This search goes through 13 crystals that contain indium, one at a time, until one shows a transverse speed of sound of 1.804 km/s within 0.050 km/s. Method: r2SCAN in VASP 6.6.1. The candidates, with mean nearest-neighbour distance as known from earlier calculations:

```
candidate     structure  mean nearest-neighbour distance (Å)
In4SbP2N           Pmm2                                2.407
In2AsN            P-4m2                                2.334
GaIn2Sb2P         I-4m2                                2.632
Al2In2SbAs3          Pm                                2.525
LaIn          CsCl type                                3.428
GaInSbP             R3m                                2.485
InBP2               R3m                                2.127
ScInN2           Pmn2_1                                2.117
In2CuAsSe2        I-4m2                                2.530
ScIn3        Cu3Au type                                3.180
GaInP2              R3m                                2.409
Y2AlInN4          P-4m2                                2.122
LaIn3        Cu3Au type                                3.367
```

For crystals that contain indium, earlier calculations found a lower transverse speed of sound mostly where the mean nearest-neighbour distance is larger. The next candidate is picked on that basis.

Starting with GaInSbP: 2.586 km/s. That is too high, so the next candidate should have a larger mean nearest-neighbour distance: ScIn3, with 3.180 Å, which gives 1.864 km/s. Linear estimate from the last two results: a mean nearest-neighbour distance of about 3.238 Å. Next is LaIn3 (3.367 Å), the closest left, with 2.049 km/s. Contrary to the rule of thumb, LaIn3 moved away from the target, so the mean nearest-neighbour distance is not all that matters. The search continues. Since the value is too high, LaIn is tried next for its larger mean nearest-neighbour distance of 3.428 Å. It gives 1.813 km/s. This is the crystal sought, and the search ends.